At what biaxial strain in the (001) plane does the minimum direct gap of Mg3BN3 (P4/mmm) reach 0.69 eV, within 0.01 eV? We answer this with LDA calculations in GPAW. Only a fixed set of settings can be run: -2, -1, 0 and +1 %.

We start at +1 %. The result is 0.40 eV. The first run sat at one end of the settings, and the value was too low. There is nowhere to go but the other way. So the next run uses 0 %, which gives 0.49 eV. Draw a straight line through the last two results. It hits the target near -2.2 %. We run at -2 %, the closest setting we have, and get 0.69 eV. This is close enough to the target of 0.69 eV, and we stop after three runs.